Which strain along [001] under uniaxial stress brings the uniaxial stress of MgCrO4 (Cmcm) to -1.3 GPa, within 0.2 GPa? Calculations with PBEsol, done in VASP, settle this. Only the settings -2, -1, +1 and +2 % can be computed.

At +2 %, the first run gives 1.6 GPa. Result so far: too high. From physics, more stretching needs more tensile stress. The search therefore continues with +1 %, which gives 0.8 GPa. A linear estimate from the last two runs gives about -1.6 %. The run is made at -2 %, the nearest setting. Result: -1.7 GPa. The target falls between the runs at -2 % and +1 %. The run at -1 % lies between them. It gives -0.8 GPa. No setting meets the tolerance. The neighbouring settings -2 % and -1 % give results on either side of -1.3 GPa. Neither is close enough. The closest is -2 %, with -1.7 GPa. A straight line between the two results reaches -1.3 GPa at about -1.6 %.

All runs described above are given below, in order.

```json
[
  {"strain (%)": 2, "uniaxial stress (GPa)": 1.6},
  {"strain (%)": 1, "uniaxial stress (GPa)": 0.8},
  {"strain (%)": -2, "uniaxial stress (GPa)": -1.7},
  {"strain (%)": -1, "uniaxial stress (GPa)": -0.8}
]
```